Among 11 crystals of three elements, we seek one whose minimum direct gap equals 2.2 eV within 0.1 eV, evaluating the candidates one after another with PBE0 in VASP 6.6.1. All structures had previously been relaxed with r2SCAN+rVV10, a different method from the one used for the properties. The following table collects the mean atomic mass, which is known in advance for all candidates.

\begin{tabular}{lrr}
\hline
candidate & structure & mean atomic mass (u) \\
\hline
WMo3S8 & Imm2 & 60.68 \\
SnPb5O8 & P-1 & 91.62 \\
AlBN2 & Pmm2 & 16.45 \\
GeSn3O4 & P4mm & 61.59 \\
MgSn3O4 & P4mm & 55.55 \\
PtSn3Se8 & P-3m1 & 98.58 \\
ZnSn3O4 & P4mm & 60.69 \\
GePb5O8 & P-1 & 88.33 \\
W3MoTe8 & Imm2 & 139.02 \\
Bi4Te3S3 & C2/m & 131.49 \\
WMo3Te8 & Imm2 & 124.37 \\
\hline
\end{tabular}

Since earlier results for crystals of three elements show a higher mean atomic mass mostly accompanying a smaller minimum direct gap, the search among them relied on this tendency.

1. Starting with AlBN2, the calculated minimum direct gap is 5.0 eV.
2. To bring the result down, we choose a crystal with a higher mean atomic mass, PtSn3Se8 at 98.58 u, which gives 2.2 eV.

Since this result lies within the tolerance, the crystal is the one sought, and no further candidates were needed.